**Searching crystals of space group Ibam for a target formation energy**

Target: formation energy of −0.411 eV/atom ± 0.020 eV/atom among 9 crystals of space group Ibam. Candidates are calculated one by one with PBE in the unnamed plane-wave code.

From earlier calculations, the volume per atom of each candidate is known:

```
candidate  volume per atom (Å³)
Lu2Fe3Si5                 14.37
K2PbAs2                   36.81
Lu2Ni3Si5                 14.69
Na3LiO2                   15.24
K2TiAs2                   32.14
K2NaAlP2                  25.76
LiAg3O2                   14.52
Lu2Ru3Si5                 16.03
K2GeAs2                   31.93
```

In earlier results for crystals of space group Ibam, volume per atom and formation energy mostly rise together: a larger volume per atom goes with a higher formation energy. The next candidate is chosen on that basis.

1. Run 1, K2NaAlP2: −0.573 eV/atom.
2. The result is too low. Moving to a larger volume per atom, K2GeAs2 at 31.93 Å³ gives −0.406 eV/atom.

This crystal meets the target within the tolerance. The search stops here.